Search among 10 crystals of space group Pmma for a maximum atomic spin moment of 4.21 μB, tolerance 0.20 μB. Each candidate run separately with PBE+U in VASP. Below is the volume per atom for every candidate, taken from earlier calculations.

| candidate | volume per atom (Å³) |
|---|---|
| GdAl4Co | 17.3 |
| RbMn2InF10 | 14.2 |
| EuCrC3 | 15.1 |
| SrLuFe2O5 | 12.8 |
| GdIn3AgRh | 22.2 |
| GdLuRu2C4 | 13.6 |
| RbInNi2F10 | 13.4 |
| EuZn4Co | 18.2 |
| CsSc2CrF10 | 15.0 |
| RbCrIn2F10 | 15.0 |

We pick using a trend seen before in crystals of space group Pmma. Those with a larger volume per atom mostly have a larger maximum atomic spin moment. The trend is not assumed beyond crystals of space group Pmma.

Started with GdLuRu2C4. Got 6.88 μB.

Too high. Next comes SrLuFe2O5, whose volume per atom is smaller at 12.8 Å³. Its result is 4.16 μB.

The crystal we looked for is found. The search ends.